**Search for a given mean nearest-neighbour distance among crystals that contain carbon**

The search looked for a mean nearest-neighbour distance of 2.0350 Å, within 0.0200 Å, among 11 crystals that contain carbon. Each candidate was calculated in turn in Quantum ESPRESSO at the PBE level. Below, the already known mean atomic mass is listed for every candidate.

```
candidate	structure	mean atomic mass (u)
TaSiC2	P6_3mc	58.3
Co2SeC	Pmn2_1	52.2
NbSiC2	P6_3mc	36.3
Si4GeC5	Cm	24.5
TiWCN	P3	64.4
In2CO	Imma	64.4
Y2C	R-3m	63.3
VInC2	P3m1	47.4
Mn2Cr2C	P4/mmm	45.2
Ta2CN	P4/nmm	97.0
HfNbC2	Fd-3m	73.9
```

The choice of candidates followed earlier results for crystals that contain carbon, in which a higher mean atomic mass mostly came with a larger mean nearest-neighbour distance.

The search began with TaSiC2, which gave 1.9693 Å.

Since the value fell short of the target, the next candidate was TiWCN, with a higher mean atomic mass of 64.4 u. Its result was 2.0403 Å.

The crystal therefore met the requirement, and the search stopped here.